Using PBE+D3(BJ) in CP2K 2026.2, we searched among 14 crystals that contain magnesium for one whose effective electron mass is 0.08 mₑ, allowing a deviation of 0.02 mₑ, and calculated the candidates one by one. The structures used here were relaxed beforehand with PBEsol. Previous calculations provide the band gap for all candidates, which are summarised in the table that follows.

| candidate | band gap (eV) |
|---|---|
| MgZnCd3O5 (Cm) | 0.3 |
| Mg2ZnCdO4 (R-3m) | 1.8 |
| Mg2Al3GaO8 (Cm) | 3.4 |
| MgAl2O4 (spinel) | 5.3 |
| Mg2Cd2HgSe5 (R3m) | 0.5 |
| Mg3ZnF8 (Immm) | 5.5 |
| MgSe2O5 (C2/c) | 3.2 |
| MgZn3SeS3 (R3m) | 1.7 |
| Mg3SiGe2N6 (P31c) | 0.5 |
| La4MgZnO8 (Cmmm) | 1.4 |
| MgZn2TeSe2 (P3m1) | 0.8 |
| MgZn2CdO4 (Cm) | 0.9 |
| MgZn3CdS5 (R3m) | 1.7 |
| Mg2Cd2HgS5 (R3m) | 0.9 |

Within crystals that contain magnesium, earlier results show the band gap and the effective electron mass rising together for the most part, with a larger band gap mostly meaning a larger effective electron mass, and this informed the order of the search.

1. The search opened with MgZn2CdO4, which gave 0.17 mₑ.
2. Since the value lay above the target, the next candidate was Mg2Cd2HgSe5, which has a smaller band gap of 0.5 eV, and its calculation returned 0.07 mₑ.

This is the crystal that was sought, so the search ended here after two runs.